Which of the crystals of two elements has the required longitudinal speed of sound

We searched 13 crystals of two elements for a longitudinal speed of sound of 5.38 km/s (tolerance 0.10 km/s), calculating one candidate after another with r2SCAN in the unnamed code. For each candidate, the mean nearest-neighbour distance from earlier calculations is as follows:

| candidate | structure | mean nearest-neighbour distance (Å) |
|---|---|---|
| NbMo | CsCl type | 2.79 |
| In2Cd | antifluorite | 2.98 |
| SrCd | CsCl type | 3.50 |
| NbC | NiAs type | 2.24 |
| ZrIr3 | Cu3Au type | 2.80 |
| InAs | wurtzite | 2.64 |
| IrSn | P6/mmm | 2.73 |
| In2Ru | P4/mmm | 2.74 |
| ReW3 | P4_2/mmc | 2.58 |
| CdTe | wurtzite | 2.84 |
| NbMo | P4/mmm | 2.78 |
| Rh3Mo | Cu3Au type | 2.71 |
| LaSe | rock salt | 3.05 |

For crystals of two elements, earlier results show that a larger mean nearest-neighbour distance mostly goes with a lower longitudinal speed of sound. The choice of candidate follows this.

The first candidate is Rh3Mo, with a longitudinal speed of sound of 6.51 km/s. Too high. A larger mean nearest-neighbour distance should help, so In2Cd (2.98 Å) comes next, giving 2.66 km/s. A straight line through the last two results puts the target at a mean nearest-neighbour distance of about 2.79 Å. Of those left, NbMo (CsCl type) comes nearest (2.79 Å), and it gives 5.91 km/s. The value is too high, so the next candidate, CdTe, has a larger mean nearest-neighbour distance (2.84 Å). It yields 3.21 km/s. That is too low, so next is a crystal with a smaller mean nearest-neighbour distance: ZrIr3, at 2.80 Å. It gives 5.33 km/s. This meets the target of 5.38 km/s, so it is the crystal in question.